Which of these 12 crystals that contain indium has a formation energy of -0.51 eV/atom, within 0.05 eV/atom? To find out, I calculate the formation energy for one candidate at a time with r2SCAN+rVV10+SOC in the unnamed code.

From earlier calculations, the mean nearest-neighbour distance of each candidate is already known. Here they are:

\begin{tabular}{lrr}
\hline
candidate & structure & mean nearest-neighbour distance (Å) \\
\hline
YSc2In2N5 & Imm2 & 2.2814 \\
Ga3InTe4 & P3m1 & 2.6155 \\
In2GeSb2Te7 & P3m1 & 2.9581 \\
ScInS2 & P6\_3/mmc & 2.7180 \\
Ga3InS4 & P3m1 & 2.3795 \\
GaInAg2 & P4/mmm & 2.9384 \\
InSbTe2S & R3m & 2.8508 \\
Ga3InSe4 & P3m1 & 2.4968 \\
InAu3 & Pmm2 & 2.8592 \\
La2GaIn & P4/mmm & 3.2987 \\
LaIn2N3 & P-3m1 & 2.4082 \\
InBiTe2Se & R3m & 2.9527 \\
\hline
\end{tabular}

The choice was guided by earlier results for crystals that contain indium, where those with a larger mean nearest-neighbour distance mostly had a higher formation energy.

1. First came InSbTe2S. Its formation energy came out at -0.26 eV/atom.
2. Since the result is above the target, I moved to a smaller mean nearest-neighbour distance and took Ga3InTe4 (2.6155 Å), which gave -0.40 eV/atom.
3. A straight line through the last two results puts the target at a mean nearest-neighbour distance of about 2.4306 Å. Of the candidates left, LaIn2N3 comes nearest, at 2.4082 Å, and it gave -0.49 eV/atom.

Since that is close enough to -0.51 eV/atom, this crystal is the one the search was meant to find, and the search ends after three runs.